Calculations with PBEsol in VASP serve to locate the biaxial strain in the (100) plane at which ZrHf2TiSi4 (Pm) reaches a strain normal to the plane of -0.4 %, within 0.1 %. Only the settings -1.5, -0.75, +0.75 and +1.5 % were available for the runs.

With the setting at -0.75 %, the first result is 0.4 %.

With the value too high, the choice of the next setting follows from the fact that a crystal that is stretched in a plane usually gets thinner across it. It is +0.75 %, with a result of -0.4 %. With this value inside the tolerance, the search stops after two runs.